Out of 13 crystals that contain arsenic, which one comes to an estimated Vickers hardness of 4.87 GPa, within 0.10 GPa? We check the candidates one after another with MACE-MPA-0+D3(BJ) in MACE.

Previous calculations provide a starting point: the formation energy of each candidate, shown here.

```
candidate   structure  formation energy (eV/atom)
Al4GaAs5          I-4                       -0.40
Ga4SbAs2P        P3m1                       -0.25
In4SbAs2P        P3m1                       -0.13
GaIn4SbAs4       Imm2                       -0.17
Al4As2PN          I-4                       -0.62
GaIn3As2P2      P-4m2                       -0.21
Al4SbAsP2       P-42m                       -0.37
AlGa5SbAs5         P2                       -0.29
AlGa2AsP2        P3m1                       -0.43
Al8As5P3           P2                       -0.48
Al2InAs3         C222                       -0.33
In3AsP2        P6_3mc                       -0.18
Ga3SbAs2           Pm                       -0.23
```

The choice is guided by a pattern seen earlier in crystals that contain arsenic. Those whose formation energy is higher mostly have a lower estimated Vickers hardness.

Our first calculation, for Ga3SbAs2, gives 4.45 GPa.

The result is below the target, so we turn to a crystal with a lower formation energy, namely AlGa5SbAs5 (-0.29 eV/atom), which gives 4.92 GPa.

This is the crystal we were looking for.